We look for the share of In replaced by Ga at which In4Te2SeS (single layer) has a lattice parameter a of 4.1436 Å, within 0.0100 Å. The runs use PBE in the unnamed plane-wave code. Only the following settings are available for calculation: 0, 25, 50, 75 and 100 %.

A first calculation at 75 % returns 3.9922 Å. The value is too low, and the direction is not yet known. A second run at 50 % gives 4.0641 Å. Fitting a straight line to the last two runs gives roughly 22 %. The closest setting is 25 %, where the value is 4.1429 Å. The deviation from the target 4.1436 Å is within the tolerance. The search ends here.